### Setting the pressure to obtain a given density for Ga2CdAs2 (Cmmm)

The aim is to find the pressure that brings the density of Ga2CdAs2 (Cmmm) to 6.808 g/cm³ within 0.030 g/cm³. We calculate this with r2SCAN+D3(BJ) in the unnamed code. We compute this quantity only at 0, 2, 4 and 6 GPa.

We start at 4 GPa and obtain 6.981 g/cm³. With the current value too high, we turn to 0 GPa, because pressure raises the density. This run yields 6.616 g/cm³. From a linear estimate, the target lies at about 2.1 GPa. The nearest setting we can use is 2 GPa, and it yields 6.809 g/cm³. The result meets the tolerance, and no further runs are needed.